Screening crystals of space group R3m that contain sulfur for a chosen Young's modulus

The search covers 13 crystals of space group R3m that contain sulfur, looking for a Young's modulus of 75 GPa within 2 GPa. I calculated the Young's modulus for one candidate at a time, with PET-OMat-S in UPET 0.3.1. Earlier calculations give the mean nearest-neighbour distance for every candidate, listed here:

| candidate | mean nearest-neighbour distance (Å) |
|---|---|
| CdCuS2 | 2.3572 |
| Mg3Hg2Se3S2 | 2.5611 |
| Zn2Cd3SeS4 | 2.4816 |
| MgZn3CdS5 | 2.3877 |
| Zn3Cd2SeS4 | 2.4237 |
| Be5Hg2TeS6 | 2.2094 |
| BeHgS2 | 2.2140 |
| GeSnTeS | 2.7973 |
| Y4CdAs4S | 2.7184 |
| CuGeTeS | 2.6207 |
| NiGeTeS | 2.5425 |
| Zn3Cd2Te2S3 | 2.5176 |
| ZnPbSeS | 2.5078 |

The choice is guided by earlier results for crystals of space group R3m that contain sulfur: in those, a larger mean nearest-neighbour distance mostly came with a lower Young's modulus.

For the first run I took Y4CdAs4S, and the result is 18 GPa.

Since the value falls short, the next candidate is Be5Hg2TeS6, whose mean nearest-neighbour distance of 2.2094 Å is smaller. The result is 84 GPa.

A straight line through the last two results puts the target at a mean nearest-neighbour distance of about 2.2788 Å. Of the crystals left, BeHgS2 comes nearest (2.2140 Å), and it gives 73 GPa.

This is close enough to the target of 75 GPa, so the search ends here, after three runs.